Matching a required effective hole mass within a set of crystals that contain zirconium

Target: an effective hole mass of 1.25 mₑ, within 0.08 mₑ, among 14 crystals that contain zirconium. Each candidate is calculated with LDA in SIESTA, one after the other. Values of the minimum direct gap, known from earlier calculations, are available for every candidate:

```json
[
  {"candidate": "ZrSi3C4", "structure": "P3m1", "minimum direct gap (eV)": 0.475},
  {"candidate": "Ba2ZrSnO6", "structure": "P4/mmm", "minimum direct gap (eV)": 2.451},
  {"candidate": "SrZrAl2O6", "structure": "I-42m", "minimum direct gap (eV)": 2.778},
  {"candidate": "ZrIN", "structure": "Pmmn", "minimum direct gap (eV)": 1.041},
  {"candidate": "ZrPbSeO2", "structure": "P4/mmm", "minimum direct gap (eV)": 1.071},
  {"candidate": "ZrCoBi", "structure": "half-Heusler", "minimum direct gap (eV)": 1.737},
  {"candidate": "Zr3GeO8", "structure": "Amm2", "minimum direct gap (eV)": 2.460},
  {"candidate": "ZrO2", "structure": "fluorite", "minimum direct gap (eV)": 3.730},
  {"candidate": "Sr2ZrSnO6", "structure": "C2/m", "minimum direct gap (eV)": 3.837},
  {"candidate": "LiScZr2O6", "structure": "C2/m", "minimum direct gap (eV)": 3.363},
  {"candidate": "MgZr4ZnO10", "structure": "Amm2", "minimum direct gap (eV)": 4.345},
  {"candidate": "Cs2ZrI5Br", "structure": "I4mm", "minimum direct gap (eV)": 1.362},
  {"candidate": "ZrPtGe", "structure": "half-Heusler", "minimum direct gap (eV)": 1.900},
  {"candidate": "ZrHfSn2O8", "structure": "I-4", "minimum direct gap (eV)": 3.149}
]
```

The choice of candidate follows a trend from earlier results for crystals that contain zirconium: where the minimum direct gap is larger, the effective hole mass is mostly larger as well. The first run, for ZrPbSeO2, yields an effective hole mass of 0.17 mₑ. Since the value is below the target, a crystal with a larger minimum direct gap is chosen next. This is Zr3GeO8, at 2.460 eV, and it gives 1.48 mₑ. The linear estimate from the last two results is a minimum direct gap of about 2.216 eV. The closest remaining candidate is Ba2ZrSnO6, with 2.451 eV. It gives 1.33 mₑ. With this value inside the tolerance, the crystal is the one sought, and the workflow finishes after three runs.